Aim: find which of 13 crystals that contain tellurium reaches a minimum direct gap of 0.33 eV, give or take 0.06 eV. Method HSE03, program VASP 6.6.1, one crystal at a time. I did not relax the structures with the method used for these numbers. They were relaxed with PBE+D3(BJ) first.

For all candidates the mean atomic mass is known beforehand, as listed here:

```
candidate    structure  mean atomic mass (u)
BiSbTe3         P2_1/m                 142.7
BiSb3Te3Se3         Cm                 119.4
BiSbTe3            R3m                 142.7
In2TeSe            R3m                 109.1
Sb2Te2S            R3m                 106.2
Ga3InTeSe3        P3m1                  86.1
Sb2Te3            Pnma                 125.3
BiSbTe3           C2/m                 142.7
WMoTeSe3          P3m1                 107.4
Al2TeSe            R3m                  65.1
GaInTe2          P-6m2                 109.9
Ga2TeSe            R3m                  86.5
Sb2TeSe2          R-3m                 105.8
```

For crystals that contain tellurium, earlier results suggest that the minimum direct gap is mostly smaller where the mean atomic mass is higher. I pick candidates on that basis.

The first crystal I calculate is Al2TeSe, with a minimum direct gap of 1.86 eV. Too high. I switch to a higher mean atomic mass, choosing BiSbTe3 (P2_1/m) at 142.7 u: 0.37 eV. It matches 0.33 eV within the tolerance, so this is the crystal I wanted.